**Mean nearest-neighbour distance of AlCl3 (single layer) as a function of biaxial strain in its plane**

Which biaxial strain in its plane gives AlCl3 (single layer) a mean nearest-neighbour distance of 2.3247 Å, within 0.0010 Å? This is found by calculation, with PET-MAD-S 1.6+D3(BJ) in UPET 0.3.1. The available settings are -2, -1, 0, +1 and +2 %, and no others.

Starting at +1 %, the value comes out at 2.3325 Å. So far the result is too high. It is known that stretching a crystal usually moves its atoms apart. The search therefore moves to -1 %, which gives 2.3182 Å. Drawing a straight line through the last two results puts the target near -0.1 %. At 0 %, the nearest available, the value is 2.3252 Å. That meets the target of 2.3247 Å within the tolerance, so no further runs are needed.